Goal: a band gap of 1.699 eV (within 0.007 eV) for Li4PH (I4_1/a), to be reached by adjusting the thickness of a film with (001) faces. All runs used r2SCAN in GPAW 26.7.0. Runs were possible only at 6, 9, 12.1 and 15.1 Å.

The series began at 12.1 Å, with a result of 1.720 eV. Since the value was too high and one run gave no direction, the next run was placed at 6 Å. Result: 1.952 eV.

Stepping the wrong way had made things worse, so 15.1 Å, on the opposite side, was tried next and gave 1.702 eV. The search ended here, since the result was inside the tolerance. Total: three runs.